This search looks for the share of Cd replaced by Mg that gives CdO (zinc blende) a lattice parameter a of 5.1240 Å. The tolerance is 0.0300 Å. Each run uses MACE-MPA-0+D3(BJ) in MACE. Settings are fixed in advance. They are 0, 25, 50, 75 and 100 %, and runs are possible at these only.

First run: at 50 %, the value is 4.8302 Å.

The value is too low. With only one run, the right direction is unclear. The second run, at 75 %, gives 4.6939 Å.

Wrong direction. The next run goes to the other side, at 25 %. It gives 4.9637 Å.

The last step went the right way. It did not go far enough. The next run is at 0 %. It gives 5.1097 Å.

This is within the tolerance. The search ends.

All runs are collected below. The order is the order of calculation.

```json
[
  {"share replaced (%)": 50, "a (Å)": 4.8302},
  {"share replaced (%)": 75, "a (Å)": 4.6939},
  {"share replaced (%)": 25, "a (Å)": 4.9637},
  {"share replaced (%)": 0, "a (Å)": 5.1097}
]
```